The aim is the pressure giving SnH20Se2C8Cl4 (P2_1/c) a density of 2.180 g/cm³, within 0.010 g/cm³, found by rVV10 calculations in the unnamed plane-wave code. The runs are restricted to 0, 0.5, 1 and 2 GPa.

At 1 GPa the result is 2.311 g/cm³.

The value so far is too high. Since pressure raises the density, the next run uses 0 GPa, which gives 2.174 g/cm³.

As this lies within the tolerance, no further runs are needed. The search took two runs.

Interpolation between the runs places the exact value of 2.180 g/cm³ at about 0.044 GPa.